# Searching among crystals that contain magnesium for a target band gap

Here we search 13 crystals that contain magnesium for a band gap of 1.17 eV within 0.08 eV. We run rev-vdW-DF2 calculations in VASP, one candidate after the other. The following table gives the formation energy for each candidate, as obtained in earlier calculations.

```
candidate,structure,formation energy (eV/atom)
MgSn2O3,P4/nmm,-1.7878
MgZnSn2H6,Amm2,0.2681
MgPb2O3,P4mm,-1.6201
MgO,P4/mmm,-2.4855
MgFeSn2H6,Amm2,0.2816
Mg3ICl5,P31m,-1.9321
MgGeO3,R3m,-1.8353
MgCdCu2O4,P4mm,-1.1004
MgZnSeS,R3m,-1.1141
MgSnS3,R3m,-0.7711
MgZn2Sn3O6,P4mm,-1.5102
MgGeO2,Cmc2_1,-1.9102
MgGe3O4,Amm2,-1.5547
```

Earlier results for crystals that contain magnesium suggest a trend: a higher formation energy usually comes with a smaller band gap. The choice of candidates follows this trend.

The search starts at MgGeO2, and the band gap we obtain is 1.84 eV. Too high. We therefore choose MgZn2Sn3O6, with a higher formation energy of -1.5102 eV/atom, and obtain 0.00 eV. A linear estimate from the last two results points to a formation energy near -1.7645 eV/atom. The closest remaining candidate is MgSn2O3 (-1.7878 eV/atom), which gives 1.21 eV. That is within the tolerance, so this crystal is the one we wanted.